We searched for the share of N replaced by C that gave NbN (NiAs type) a density of 8.05 g/cm³, within 0.03 g/cm³. The calculations used AM05 in VASP. The answer had to come from runs at 0, 33.3, 66.7, 83.3 and 100 %. Those were the only settings allowed.

At 100 %, the first run gave 7.85 g/cm³. The first run had used the setting at one end of the range. Its result was too low. Only settings on one side were left. The next was 66.7 %. It gave 8.03 g/cm³. The target was 8.05 g/cm³, and this result fell within the tolerance. The search ended.